The task is to locate the biaxial strain in the (010) plane at which VWO4 (P2_1/c) reaches a strain normal to the plane of −2.04 %, with a tolerance of 0.20 %. Calculations were done with PET-OMat-S in UPET. Runs are available only at -1.6, -0.8, +0.8 and +1.6 %.

A first calculation at −0.8 % returns 1.00 %.

The value so far is too high. Since a crystal that is stretched in a plane usually gets thinner across it, the next run moves to +1.6 %, which gives −1.96 %. The result meets the target (−2.04 %) within tolerance. Search complete.